We want the Debye temperature of LiAlO2 (R-3m) to come to 898.36 K, give or take 3.00 K, by changing the biaxial strain in the (11-20) plane. Each run is a calculation with PBEsol in Quantum ESPRESSO 7.5. Only the following settings are available for runs: -0.8, 0, +0.8 and +1.6 %.

At 0 %, the starting point, the result is 922.12 K. This is too high, and one run cannot tell us which way to go. A second run at +1.6 % gives 875.64 K.

Drawing a straight line through the last two results, we expect the target near +0.82 %. We run at +0.8 %, the closest setting available, and obtain 898.94 K. We have reached the target of 898.36 K within the tolerance, which ends the search.